Among 10 crystals that contain cadmium, I looked for one with a bulk modulus of 62.4 GPa, within 2.0 GPa, calculating one at a time with PET-MAD-S 1.6 in UPET 0.3.1. The table below collects the volume per atom of the candidates from earlier calculations.

```
candidate	structure	volume per atom (Å³)
MgCdHg2Te4	Pmm2	35.0
Mg2Cd2TeS3	Pm	26.3
CdCu3SeS3	Amm2	19.6
CdS2	Pa-3	21.3
Zn3Cd5Te2Se2S4	Cm	26.1
Zn3CdSe4	P3m1	24.2
ZnCd2Pd	Pmm2	17.3
Rb2CdI2Cl2	I4/mmm	36.3
Cd4HgTe4S	Imm2	33.1
NaCd3	Cu3Au type	22.7
```

Among crystals that contain cadmium, a larger volume per atom has mostly gone with a lower bulk modulus in earlier results. That steered which candidate I picked next.

Starting with Rb2CdI2Cl2, I got a bulk modulus of 17.3 GPa. That is too low, so the next candidate needed a smaller volume per atom: CdS2, with 21.3 Å³. It gave 62.1 GPa. Since this is within the tolerance, this crystal is the answer, found after two runs.